Problem: at which strain along [001] under uniaxial stress does the minimum direct gap of TiO2 (Pbcn) reach 2.65 eV, within 0.01 eV? I answer this with LDA calculations in VASP. Only the following settings can be computed: -1, -0.5, 0, +0.5 and +1 %.

At 0 % I obtain 2.68 eV. Since the result is too high and a single run shows no direction, I add a run at +1 %. It yields 2.61 eV.

A straight line through the last two runs reaches the target at about +0.43 %. The nearest available setting is +0.5 %, which gives 2.65 eV. At +0.5 % I obtain 2.65 eV, which is close enough to 2.65 eV. The search took three runs.

All runs from the steps above are listed below in the order I made them.

```
strain (%)	minimum direct gap (eV)
0	2.68
1	2.61
0.5	2.65
```